This search uses PBE in GPAW 26.7.0 to find out at which strain along [1-100] under uniaxial stress the minimum direct gap of Ge5SnN8 (R-3m) comes to 0.917 eV, within 0.010 eV. The available settings are limited to -1, 0, +1 and +2 %.

Run one is at 0 % and comes out at 1.028 eV. This is too high, and the right direction is not yet known. At +2 %, the second run gives 0.888 eV. The target lies between the results at 0 % and +2 %, so the next run is at +1 %, between the two. It gives 0.961 eV. None of the available settings works. Results for +1 % and +2 % lie on either side of 0.917 eV, and there is no setting in between. Of the two, +2 % is closer at 0.888 eV, and a straight-line estimate reaches 0.917 eV at about +1.6 %.